Matching a wanted volume per atom within a set of crystals of space group P6/mmm

We search 12 crystals of space group P6/mmm for a volume per atom of 11.5 Å³, within 0.5 Å³, running PBEsol+D3(BJ) in VASP 6.6.1 for one candidate at a time. For each candidate, the mean atomic mass is known in advance:

\begin{tabular}{lr}
\hline
candidate & mean atomic mass (u) \\
\hline
Hf & 178.5 \\
HfB2 & 66.7 \\
TiB2 & 23.2 \\
SiTe & 77.8 \\
Ge & 72.6 \\
MgB2 & 15.3 \\
Mo & 96.0 \\
ZrB2 & 37.6 \\
LaRh3B2 & 78.2 \\
Ti & 47.9 \\
La2O3 & 65.2 \\
NbB2 & 38.2 \\
\hline
\end{tabular}

We choose candidates with one rule in mind: in earlier results for crystals of space group P6/mmm, those with a higher mean atomic mass mostly had a larger volume per atom. For NbB2, the first crystal calculated, the volume per atom is 8.9 Å³. The result is below the target, which points to a crystal with a higher mean atomic mass. For La2O3, with a mean atomic mass of 65.2 u, the value obtained is 21.9 Å³. Drawing a straight line through the two latest results gives a mean atomic mass of about 43.6 u. We take Ti, at 47.9 u the closest of those left, and get 15.6 Å³. The search ends here without a match. Going by the results so far and the rule that guided the search, the crystal we want should have a mean atomic mass between 38.2 u and 47.9 u, but none of the untried candidates falls in that range. The closest result came from NbB2, at 8.9 Å³.